### Target volume per atom of AlAs (rock salt) and the corresponding share of As replaced by P

We require the share of As replaced by P that brings the volume per atom of AlAs (rock salt) to 16.9 Å³ (tolerance 0.1 Å³). Runs were made with GPAW at the PBEsol level. The settings that can be calculated are 0, 25, 50, 75 and 100 %. Values in between cannot be run.

The initial run was made at 25 % and gave 17.6 Å³. The result exceeds the target, but one run cannot show the trend. A second run at 0 % gives 18.2 Å³. A straight line through the last two runs suggests 54 %. The nearest setting that can be used is 50 %, giving 17.1 Å³. The step helped but did not go far enough. The next run, at 100 %, gives 16.0 Å³. The results at 50 % and 100 % straddle the target. A run at 75 %, in between, gives 16.5 Å³. No available setting is acceptable. The results for 50 % and 75 %, adjacent in the range, lie either side of the target of 16.9 Å³ but both outside tolerance. 50 % gives the nearer value, 17.1 Å³, and linear interpolation suggests about 58 %.